# Finding the share of Mg replaced by Ti at which MgB2 (P6/mmm) reaches a target entropy at 298 K

Target: an entropy at 298 K of 10.48 J/(K·mol of atoms) (tolerance 0.10 J/(K·mol of atoms)) for MgB2 (P6/mmm), to be reached by adjusting the share of Mg replaced by Ti. Method PET-OMAD-S, code UPET 0.3.1. The available settings are 0, 25, 50, 75 and 100 %, and runs at any other setting are not possible.

Run 1, at 0 %: 11.32 J/(K·mol of atoms). Too high at the extreme setting, so the next run moves inward. At 25 % the result is 11.10 J/(K·mol of atoms). From the last two runs, a linear estimate gives roughly 95 %. The closest setting that can be used is 100 %. It yields 9.35 J/(K·mol of atoms). A straight line through the last two runs reaches the target at about 52 %. The nearest available setting is 50 %, which gives 10.44 J/(K·mol of atoms). That meets the target of 10.48 J/(K·mol of atoms). Search complete.